Choosing the share of In replaced by Cd for a desired lattice parameter b in In4Sb3As (Amm2)

The aim of this search is to find the share of In replaced by Cd at which the lattice parameter b of In4Sb3As (Amm2) reaches 9.23 Å, within 0.01 Å. The question is answered with SevenNet-l3i5 calculations in SevenNet. Runs can be carried out only at 0, 6.25, 12.5 and 25 %, so the answer has to be found among these settings.

As a starting point, a run at 12.5 % yields 9.17 Å. Because the result is too low and a single run cannot reveal the direction to take, a further calculation follows at 0 %. It gives 9.24 Å. This is within the tolerance, and the search ends here after two runs. If the results are interpolated, the setting for exactly 9.23 Å comes out at roughly 1.79 %.